**How the mean nearest-neighbour distance of ZrSiC2 (R3m) depends on strain along [0001] under uniaxial stress: status of the search**

My target is a mean nearest-neighbour distance of 1.9790 Å for ZrSiC2 (R3m), with a tolerance of 0.0008 Å. I vary the strain along [0001] under uniaxial stress and calculate each setting with PBEsol in ABINIT 10.8.3. I have set up calculations at 0, +0.75, +1.5 and +2.25 % only. Settings between these values are not possible.

My first calculation was at 0 %. The result is 1.9692 Å.

The value so far was too low. Since stretching a crystal usually moves its atoms apart, I moved to +0.75 %, on the side this points to, and obtained 1.9741 Å.

Drawing a straight line through the last two results, I estimate the target at roughly +1.50 %. I ran the closest available setting, +1.5 %, and got 1.9791 Å.

This is within the tolerance, so I stopped the search after three runs.